At which strain along [0001] under uniaxial stress does the volume per atom of NiBi (NiAs type) come to 18.96 Å³, within 0.01 Å³? The following runs with PET-OMAD-S in UPET 0.3.1 settle this. Calculations are available only at the following settings: -2, -1, 0, +1 and +2 %.

The search begins with a run at 0 %, which gives 18.87 Å³.

So far the result is too low, and stretching a crystal usually gives it more volume. The search therefore moves to +2 %, on the side that corrects this, and obtains 18.95 Å³.

With that, the target is reached within the tolerance and the workflow stops.